**Search for the biaxial strain in the (0001) plane that gives SiO2 (P3_221) the wanted band gap**

The aim is to find the biaxial strain in the (0001) plane at which SiO2 (P3_221) has a band gap of 5.710 eV (within 0.005 eV), using PBEsol calculations carried out with ABINIT. At -1, -0.5, 0, +0.5 and +1 %, and at no other setting, runs could be performed.

Starting at 0 %, the calculation yields 5.694 eV. To see which way to move from a value that is too low, the setting is changed to −1 %, where the result is 5.742 eV.

From a straight line through the two most recent results, the target should be met at roughly −0.33 %. At −0.5 %, the nearest available setting, the result is 5.719 eV. No available setting meets the target. Between the neighbouring settings −0.5 % and 0 % the results bracket 5.710 eV, but both lie outside the tolerance. Linear interpolation gives about −0.32 % for the target, and the closest result is that of −0.5 %, at 5.719 eV.